At which biaxial strain in the (100) plane does the density of Ti2N (I4_1/amd) reach 4.78 g/cm³, within 0.01 g/cm³? We answer this with PBEsol calculations in VASP 6.6.1. Only -2, -1, 0, +1 and +2 % can be chosen as settings for a run.

We start at -2 % and obtain 5.06 g/cm³. At this point the value is too high. Recall that stretching a crystal usually lowers its density. Following this, we move to 0 %, which gives 4.92 g/cm³.

Drawing a straight line through the last two points, we expect the target at about +2.0 %. At +2 %, the nearest setting we can use, the result is 4.78 g/cm³. That is within the tolerance, and the search ends here.